The question here is which share of O replaced by N gives Ag2PdO2 (Immm) a lattice parameter b of 4.51 Å, within 0.01 Å. I calculated it with r2SCAN in VASP. Runs are possible at 0, 7.14, 12.5 and 25 % and at no other settings.

Starting at 7.14 %, I get 4.53 Å. The value is above the target. To see which direction lowers it, I ran 0 % next and got 4.56 Å. Drawing a straight line through the last two results puts the target near 11.9 %. So next is 12.5 %, giving 4.51 Å. This lies within the tolerance, which ends the search after three runs.